Goal: a minimum direct gap of 2.21 eV for GaP (zinc blende), within 0.04 eV, set by pressure. All runs are PBE calculations in CP2K. The answer must come from runs at 0, 2, 4 and 8 GPa, since these are the only settings that can be computed.

At 0 GPa, the result is 1.48 eV.

The opening run at the end of the available range fell short of the target. With one side excluded, 4 GPa is tried next. It gives 1.86 eV.

A straight line through the last two runs reaches the target near 7.7 GPa. The nearest available setting, 8 GPa, gives 2.18 eV.

This is close enough to 2.21 eV. The search is complete.

The table below lists all runs described above, in the order in which they were made.

| pressure (GPa) | minimum direct gap (eV) |
|---|---|
| 0 | 1.48 |
| 4 | 1.86 |
| 8 | 2.18 |